## Screening of crystals of space group Cm for a chosen volume per atom

Which of 17 crystals of space group Cm has a volume per atom of 37.2 Å³, within 1.0 Å³? To answer this, the volume per atom was calculated for one candidate at a time with MACE-MPA-0 in MACE.

Already available for all candidates is the mean atomic mass, as listed here.

| candidate | mean atomic mass (u) |
|---|---|
| GaIn3As4 | 89.23 |
| Sr4MgTi3O10 | 37.69 |
| NaLi2C3N3O3 | 13.58 |
| Co5Ru3Si8 | 51.41 |
| Nb4CN3 | 53.21 |
| CaMg3Se4 | 53.61 |
| In2Te2S | 103.38 |
| HfTiV2O8 | 38.02 |
| AlInB4N6 | 22.42 |
| Al4B2O | 20.79 |
| Ga2In4SbAs2P3 | 80.27 |
| MgHg3Te4 | 142.06 |
| AlGa2InSb4 | 96.04 |
| Cu2HgSnSeS3 | 77.69 |
| ScAlInN3 | 38.13 |
| Ga2AsP | 61.34 |
| ZnCdSi2O6 | 33.00 |

The choice of candidates was guided by earlier results for crystals of space group Cm, in which those with a higher mean atomic mass mostly show a larger volume per atom.

First in line is In2Te2S, yielding 34.0 Å³.

Since the value falls short, a candidate with a higher mean atomic mass comes next. That is MgHg3Te4 (142.06 u), which gives 36.5 Å³.

Because this result lies within the tolerance, this crystal is the one sought, identified after two runs.